# Screening crystals that contain germanium for a wanted band gap

Here there are 10 crystals that contain germanium, and the goal is the one whose band gap comes to 3.15 eV, within 0.10 eV. Each candidate is calculated separately with PBEsol, using GPAW. The starting point is a set of structures relaxed with LDA, a different method from the one behind these results.

The table below gives the mean atomic mass, which we already have for each candidate.

```
candidate   structure  mean atomic mass (u)
FeSiGeO6           P2                 28.06
GeO2           rutile                 34.88
SnGeSiC          P3m1                 57.86
HfSi4GeN8         R3m                 33.97
Fe2Pd4SiGe     P4/mmm                 79.76
KGe3P3         Pmc2_1                 49.99
ZrHfGe2O6      P4/mmm                 51.10
Ge4SN4O            Cm                 39.46
GaSiGe2            P2                 60.77
SiGeO4         I4_1md                 27.45
```

We lean on earlier results for crystals that contain germanium here, which show that those with a higher mean atomic mass mostly have a smaller band gap.

1. The first calculation is for SnGeSiC, and the result is 0.00 eV.
2. Since that is too low, SiGeO4, with a lower mean atomic mass of 27.45 u, is next. Result: 3.08 eV.

That matches the target of 3.15 eV, so this is the crystal the search was after.